We want the biaxial strain in the (0001) plane at which Mg7Te6Se (R-3m) has a density of 4.75 g/cm³, give or take 0.01 g/cm³. To find it we run PBE calculations with VASP 6.6.1. What we have to work with is a fixed set of settings, namely -1.2, 0, +1.2 and +2.4 %.

Beginning at 0 %, the result is 4.67 g/cm³. What we have so far is too low. Physics helps here: stretching a crystal usually lowers its density. Following that, the next setting is -1.2 %, and it gives 4.75 g/cm³. So we have hit the target of 4.75 g/cm³ within the tolerance, and it took two runs in total.